## Search for a target formation energy among crystals that contain bismuth

This record addresses the following question: which of 14 crystals that contain bismuth has a formation energy of -2.085 eV/atom, within 0.090 eV/atom? The formation energy is calculated for one candidate at a time with PBE in VASP 6.6.1. The candidates and their known mean atomic mass are as follows.

```
candidate,mean atomic mass (u)
Hf2Mn3CuBi3 (P6_3/mcm),134.70
NaBiO2 (R-3m),65.99
MgZr2TiBi2 (Immm),112.10
Ga3BiP2 (I-4m2),80.02
Na2TaBiO6 (P4/mmm),53.19
ScPb2BiO6 (Imm2),76.43
Ca3TaBiO7 (I4mm),51.85
AlGa2Bi3 (P6_3mc),132.23
Ca3VBiO7 (I4mm),41.01
Ca2Mg4Bi3Sb (Cm),92.61
Al4BiAs3O12 (R3m),36.68
Si3Bi4O12 (I-43d),58.53
SrAuBi (P6_3/mmc),164.52
NaBiSe2 (R-3m),97.48
```

The choice of candidate is guided by earlier results for crystals that contain bismuth: where the mean atomic mass is higher, the formation energy is mostly higher as well.

The first candidate is Hf2Mn3CuBi3, with a formation energy of 0.228 eV/atom. The value is above the target. Next comes a crystal with a lower mean atomic mass: Al4BiAs3O12, at 36.68 u. Its result is -2.027 eV/atom. This crystal is the one that was sought, and the search ends here.